# Selection from crystals that contain oxygen for a given density

Goal: among 10 crystals that contain oxygen, one with a density of 7.479 g/cm³, within 0.100 g/cm³. Candidates run one by one with MACE-MPA-0 in MACE.

Mean atomic mass is known for all candidates and listed here:

```
candidate	structure	mean atomic mass (u)
Zr2HfGeO8	I-42m	46.80
SrSc2ZrO6	P2_1/c	36.48
CaHf2PbO6	I-42m	70.03
Ba2Ca2Cu3HgO8	P4/mmm	54.63
Ca2ZnCdO4	Pmm2	40.24
InCuIr4O8	F-43m	76.80
CsNdTi2O6	P4/mmm	46.89
TaNbGa2O8	P2	45.11
GdGaO3	cubic perovskite	54.99
ZrNbO4	C2/m	41.35
```

For crystals that contain oxygen, earlier results link a higher mean atomic mass mostly to a higher density, which guides the next choice. Start with SrSc2ZrO6. Its density is 3.993 g/cm³. That is too low, so the next candidate has a higher mean atomic mass: Ba2Ca2Cu3HgO8, with 54.63 u. It gives 5.866 g/cm³. By a straight line through the last two points, the target lies near 70.26 u in mean atomic mass. CaHf2PbO6 (70.03 u) is nearest and gives 8.517 g/cm³. The result is too high, so GdGaO3 follows, its mean atomic mass lower at 54.99 u. Result 7.963 g/cm³. The search ended without a match after four runs. From the results so far and the search rule, the wanted crystal should have a mean atomic mass between 54.63 u and 54.99 u, but no untried candidate falls in that range. The closest result was that of GdGaO3, at 7.963 g/cm³.